## Identification of a crystal with a prescribed mean nearest-neighbour distance among crystals of space group R3m

Among 10 crystals of space group R3m, the one with a mean nearest-neighbour distance of 1.93 Å, within 0.03 Å, is sought. The mean nearest-neighbour distance is calculated for one candidate at a time with PET-MAD-S 1.6 in UPET.

The mean atomic mass of each candidate is already known and is listed in the following table.

```
candidate	mean atomic mass (u)
Al3Ga2As3P2	51
CuPb4Se4S4	103
Zn5Te3Se2	87
Zn3Cd2SeS4	63
CuInS2	61
Sn2C3	55
Al4SnC2	36
AlGaAsN	46
In7Sb2As4P	98
ZnAlGaO4	32
```

In earlier results for crystals of space group R3m, the mean atomic mass and the mean nearest-neighbour distance mostly increase together. This relation, limited to crystals of space group R3m, served as a guide in the search.

Starting with In7Sb2As4P, a value of 2.65 Å is obtained.

As the value exceeds the target, a candidate with a lower mean atomic mass is chosen, namely ZnAlGaO4 (32 u), which yields 1.92 Å.

As this value lies within the tolerance of the target, the search among the crystals was concluded with this candidate.